Worked example: which pressure yields the wanted volume per atom for ScHO2 (Cmc2_1)

Exercise: find the pressure for which the volume per atom of ScHO2 (Cmc2_1) equals 10.02 Å³ to within 0.03 Å³. We use r2SCAN+rVV10, as implemented in VASP. Only the settings 0, 2, 4 and 6 GPa are available for the calculations.

The first run is at 0 GPa. It gives 10.47 Å³.

Physics helps here: pressure lowers the volume per atom. The current value is too high. So we move to 4 GPa. Its result is 10.02 Å³. This is within the tolerance. The search ends here.